For 12 crystals that contain aluminium, the band gap is not yet known. The crystal that reaches 1.77 eV, within 0.10 eV, is located by calculating the candidates successively with PBE in VASP.

Earlier calculations provide the mean nearest-neighbour distance for every candidate. These values are given in the following table.

```
candidate          mean nearest-neighbour distance (Å)
TiAl (NiAs type)                                2.8531
Al3GaAs3P (Cm)                                  2.4346
Al2Ga3InP6 (P3m1)                               2.3925
Al5As2N3 (I-4m2)                                2.1000
Al6Sb4AsP (C222)                                2.5689
Al2GaN3 (Cm)                                    1.9126
Al3Ga2As3N2 (R3m)                               2.1778
LuNb2AlO8 (Cm)                                  1.9225
NaAlH4 (I-4m2)                                  1.7842
Al2CuPt (P4mm)                                  2.5803
AlIn4AsN4 (Imm2)                                2.1715
CsAlSiO4 (P6_3)                                 1.8735
```

Within crystals that contain aluminium, earlier calculations show that a smaller band gap mostly accompanies a larger mean nearest-neighbour distance. Candidates are chosen with this in mind.

Starting with Al3Ga2As3N2, one obtains a band gap of 0.00 eV. As the result falls short of the target, the next candidate should have a smaller mean nearest-neighbour distance. CsAlSiO4, with 1.8735 Å, gives 4.67 eV. The last two results, joined by a straight line, suggest a mean nearest-neighbour distance of about 2.0625 Å. Among the candidates not yet calculated, Al5As2N3 (2.1000 Å) is closest. It gives 0.00 eV. A straight line through the preceding two results points to a mean nearest-neighbour distance of about 2.0142 Å. The candidate nearest this value is LuNb2AlO8 (1.9225 Å), for which 3.20 eV is obtained. The search is concluded with a negative result. According to the results so far and the rule applied, the mean nearest-neighbour distance of the sought crystal ought to lie in the interval from 1.9225 Å to 2.1000 Å. Every untried candidate lies outside it. The closest value recorded is 3.20 eV, for LuNb2AlO8.